## LiHg (CsCl type): density of states near the Fermi level as controlled by share of Hg replaced by Mg

Using PBE in the unnamed code, the share of Hg replaced by Mg was adjusted from run to run to bring the density of states near the Fermi level of LiHg (CsCl type) to 0.324 states/eV per atom, within 0.004 states/eV per atom. The available settings are limited to 0, 25, 50, 75 and 100 %.

Starting at 25 %, the value obtained is 0.349 states/eV per atom. Being too high, the first result leaves the direction open. A second run at 75 % returns 0.397 states/eV per atom. The last step went the wrong way, so the next run is at 0 %, on the other side. It gives 0.325 states/eV per atom. As this is close enough to the target of 0.324 states/eV per atom, no further runs were needed.